**Search among crystals that contain oxygen for a chosen elastic constant C44**

We searched 8 crystals that contain oxygen for one with an elastic constant C44 of 26.19 GPa, to within 2.00 GPa. Candidates were calculated one after the other with MACE-MPA-0 in MACE 0.3.16. Below, the candidates are listed together with their formation energy from earlier calculations.

| candidate | structure | formation energy (eV/atom) |
|---|---|---|
| ZnGeO3 | R-3 | -1.70 |
| Sc4ZnCdO8 | F-43m | -3.01 |
| Y2SnPbO6 | R-3 | -2.53 |
| MgZn5O6 | R3 | -1.77 |
| ZrAl2PbO6 | P4/mmm | -2.61 |
| YNbSiGeO8 | I-4m2 | -2.72 |
| Mg2ZnHgO4 | P4mm | -1.75 |
| MgZn5O6 | P31m | -1.77 |

Earlier results for crystals that contain oxygen show that those with a higher formation energy mostly have a lower elastic constant C44. We use this to guide the choice of candidates. Starting with Y2SnPbO6, we obtain an elastic constant C44 of 37.24 GPa. This is above the target, so we turned to MgZn5O6 (R3), whose formation energy of -1.77 eV/atom is higher. Its result is 36.47 GPa. Since the result is too high, we moved to a higher formation energy and calculated ZnGeO3 (-1.70 eV/atom), obtaining 20.66 GPa. Since the result is too low, we moved to a lower formation energy and calculated Mg2ZnHgO4 (-1.75 eV/atom), obtaining 27.34 GPa. That matches the target of 26.19 GPa, so this is the crystal sought, found after four runs.